### Locating the biaxial strain in the (001) plane at which Ga2In2SbAs3 (Pm) attains a target density

At which biaxial strain in the (001) plane does the density of Ga2In2SbAs3 (Pm) come to 5.32 g/cm³, within 0.01 g/cm³? This question is addressed by PBEsol calculations performed with GPAW. Runs are available exclusively at 0, +1, +2 and +3 %, and no intermediate settings were examined.

The search begins at 0 %, where the value is 5.54 g/cm³. The result to date is too high. It is established that stretching a crystal usually lowers its density, so the search continues with +2 %, for which a value of 5.39 g/cm³ is obtained.

From a linear estimate through the last two points, the target should lie at roughly +2.9 %. At +3 %, the closest available setting, we obtain 5.32 g/cm³. Agreement with 5.32 g/cm³ is thus achieved within the tolerance, concluding the search after three runs.